Selecting from crystals that contain copper by density

Among 16 crystals that contain copper, we look for a density of 6.594 g/cm³, to within 0.200 g/cm³, running MACE-MPA-0 in MACE for one candidate after another. Listed below: the known mean atomic mass of all candidates.

```
candidate        structure  mean atomic mass (u)
Al7Cu4Ru              Pmmm                  45.3
InCuSnBi              P3m1                 126.5
Al4Cu2W3              C222                  87.4
TiCuMo        half-Heusler                  69.1
CaCu2PbSe4          P4/mmm                  86.3
CuRh2Sn            Heusler                  97.0
NiCuSn2               P3m1                  89.9
InCu6Sn              P-6m2                  76.9
Cu3IBr2              P-3m1                  79.6
AlCoCuRh             F-43m                  63.1
CrAlCuSb              P2_1                  66.1
InCuSn2O6             Pmm2                  51.2
CuAu5Sn6              C2/m                 146.7
HfCd2Cu4SnS8          Amm2                  64.5
GaCuO2                P3m1                  41.3
Zn2CuAu            Heusler                  97.8
```

Among crystals that contain copper, earlier results show that a higher mean atomic mass mostly goes with a higher density, and the choice follows this.

A first calculation, for CuAu5Sn6, returns 10.531 g/cm³. Since the result exceeds the target, CuRh2Sn follows, with a lower mean atomic mass of 97.0 u, and yields 10.700 g/cm³. Against expectation, CuRh2Sn lands further from the target. Clearly mean atomic mass alone does not decide, and the search continues. Since the result exceeds the target, GaCuO2 follows, with a lower mean atomic mass of 41.3 u, and yields 5.417 g/cm³. From the last two results, a straight line points to a mean atomic mass near 53.7 u. Running InCuSn2O6, at 51.2 u, gives 5.824 g/cm³. Drawing a straight line through the last two points suggests a mean atomic mass of roughly 69.9 u, so TiCuMo (69.1 u) is next. It gives 6.521 g/cm³. This crystal is the one sought, matching 6.594 g/cm³. The search ends after five runs.